Screening of crystals of space group Cm for a given volume per atom

Candidates are taken from 8 crystals of space group Cm and calculated one by one with MACE at the MACE-MPA-0 level, until one has a volume per atom within 0.6 Å³ of 19.8 Å³. The candidates and their known mean atomic mass:

```
candidate      mean atomic mass (u)
LuScGa2O6                      45.5
Ti7NiSi8                       38.7
Al4Si2GeSnO14                  26.3
Mg3ZnO4                        25.3
AlGa5P4N2                      44.0
HfFe5Ge2Sn2                    84.0
Y5ScAs3Te3                     91.4
Sr2Pb2As3Cl3                   92.1
```

For crystals of space group Cm, earlier results indicate that the volume per atom is mostly larger where the mean atomic mass is higher. Candidates are selected accordingly.

Candidate 1: Al4Si2GeSnO14, result 11.2 Å³. The value is too low. HfFe5Ge2Sn2, whose mean atomic mass is higher at 84.0 u, is calculated next and gives 16.2 Å³. Below target. A candidate with a higher mean atomic mass is taken: Sr2Pb2As3Cl3, mean atomic mass = 92.1 u, giving 30.4 Å³. Fitting a straight line to the last two points gives a mean atomic mass of about 86.1 u. Y5ScAs3Te3, at 91.4 u, is the nearest match left. It yields 26.4 Å³. The search ended without a match. Based on the results so far and the rule that guided the search, the wanted crystal should have a mean atomic mass between 84.0 u and 91.4 u. None of the untried candidates lies in that range. The closest result was that of HfFe5Ge2Sn2, at 16.2 Å³.